At what biaxial strain in its plane does the film height of CdPb3O4 (single layer) come to 6.34 Å, to within 0.01 Å? I looked for it with rev-vdW-DF2, run in VASP 6.6.1. The settings available to me are 0, +0.8, +1.6 and +2.4 %, and nothing in between.

Starting at 0 %, I got 6.52 Å. My first run sat at the very end of the available settings. Its value came out too high. So the search can only move in one direction. I ran +1.6 % next. The result is 6.34 Å. This one is within the tolerance. The search is finished.